# A search among films with (110) faces for a given ionisation energy

A search was undertaken among 11 films with (110) faces for an ionisation energy of 6.03 eV, within 0.09 eV. Candidates are treated individually, with r2SCAN+D3(BJ) in GPAW 26.7.0. The geometries were not relaxed in the present calculations. They had been relaxed earlier with PBEsol. Earlier calculations give the following values of the band gap for the candidates.

| candidate | crystal structure | film | band gap (eV) |
|---|---|---|---|
| GaCuSe2(110) | I-42d | 7.9 Å | 1.4 |
| NaCl(110) | rock salt | 7.9 Å | 5.2 |
| CuCl(110) | zinc blende | 7.5 Å | 1.8 |
| LiI(110) | – | 10 Å, Li at the surface | 4.3 |
| Li3Ag2I5(110) | – | 10 Å, Ag at the surface | 2.3 |
| InAs(110) | zinc blende | 6.5 Å | 0.6 |
| AlP(110) | zinc blende | 11.6 Å | 1.6 |
| CsBr(110) | CsCl type | 6.0 Å | 4.8 |
| LuAuSn(110) | half-Heusler | 4.6 Å | 0.3 |
| GaSb(110) | zinc blende | 13.0 Å | 0.7 |
| BaO(110) | rock salt | 11.7 Å | 2.0 |

Within films with (110) faces, earlier results suggest that the ionisation energy is mostly higher where the band gap is larger. The candidates are chosen with this in mind.

The search started from CuCl(110), for which the calculated ionisation energy is 5.40 eV. Since the value falls short of the target, the next candidate was chosen with a larger band gap. This is Li3Ag2I5(110), at 2.3 eV, and the result was 6.08 eV. This identifies the crystal sought, and no further candidates need to be examined.